**Minimum direct gap of Ga5InAs3P3 (P3m1) as a function of pressure**

The aim is to find the pressure for which Ga5InAs3P3 (P3m1) has a minimum direct gap of 1.27 eV, with a tolerance of 0.01 eV. Each run is a calculation with r2SCAN in GPAW. Keep in mind that runs exist for 0, 1.5, 3 and 4.5 GPa only.

We start at 0 GPa, which gives 1.16 eV.

With the first run at the edge of the range and its value too low, there is just one direction left. We continue with 3 GPa and obtain 1.30 eV.

The target is now bracketed by 0 GPa and 3 GPa. We continue at 1.5 GPa, between these two, which gives 1.27 eV.

With this result the target of 1.27 eV is met, and the search ends.